The search looks among 12 crystals that contain magnesium for one with an effective electron mass of 0.54 mₑ, within 0.01 mₑ. Candidates are calculated one by one with LDA in SIESTA 5.4.2. Earlier calculations give the band gap for every candidate, as listed below.

```
candidate,structure,band gap (eV)
MgPb2S3,Pmn2_1,0.80
Na2MgZnAs2,P-4m2,0.62
K2Mg2SbAs,Imma,1.28
Mg4CdO5,Immm,2.45
Mg5CdTe6,C2,0.33
Mg4SiSnO8,P3m1,2.98
Mg2ZnBeTe4,R3m,1.92
Mg5SeS4,R3m,2.68
Li2MgO2,P-3m1,5.28
MgZnGe2O6,R3,2.99
Mg3Ga2Cl2O5,I4/mmm,1.74
Mg2Zn3Cd3O8,P3m1,0.32
```

Among crystals that contain magnesium, a larger band gap has mostly gone with a larger effective electron mass in earlier results. The search uses this to pick the next candidate.

1. For Mg5CdTe6, the first candidate, the effective electron mass comes out as 0.39 mₑ.
2. Too low, so the search moves to a larger band gap. Mg2ZnBeTe4, with 1.92 eV, gives 0.14 mₑ.
3. The result for Mg2ZnBeTe4 moved away from the target, against the rule of thumb. So the band gap is not all that counts, and the search goes on. With the value too low, the next candidate is Li2MgO2, with a larger band gap (5.28 eV). It yields 0.54 mₑ.

This is the crystal sought. The search took three runs.